# Finding the biaxial strain in the (11-20) plane at which Al3P2N (P3m1) reaches a set minimum direct gap

Using r2SCAN in GPAW 26.7.0, I search for the biaxial strain in the (11-20) plane that gives Al3P2N (P3m1) a minimum direct gap of 0.30 eV, with a tolerance of 0.01 eV. The available settings are -1.6, -0.8, 0, +0.8 and +1.6 %. I cannot run the calculation at any other value.

I start at -0.8 %, which gives 0.59 eV. The value is above the target. With a single run I cannot tell which direction lowers it, so I try -1.6 % next and get 0.60 eV. Going the other way from the last step, I run at +0.8 % and obtain 0.44 eV. Still short of the target, I go further in the same direction, to +1.6 %, which gives 0.30 eV. With that, the target is met and no further runs are needed.